## Finding the strain along [100] under uniaxial stress that gives Ti3WSi8 (Amm2) the wanted volume per atom

The goal is a volume per atom of 13.798 Å³, within 0.006 Å³, for Ti3WSi8 (Amm2). The setting to adjust is the strain along [100] under uniaxial stress, and each run uses PET-OMAD-S in UPET. Runs can only be set up at the following settings: -1, 0, +1 and +2 %.

The first run, at 0 %, gives 13.838 Å³. So far the result is too high, and it is known that stretching a crystal usually gives it more volume. The search therefore continues with −1 % and obtains 13.798 Å³. Since this is within the tolerance, no further runs are needed. In total the search took two runs.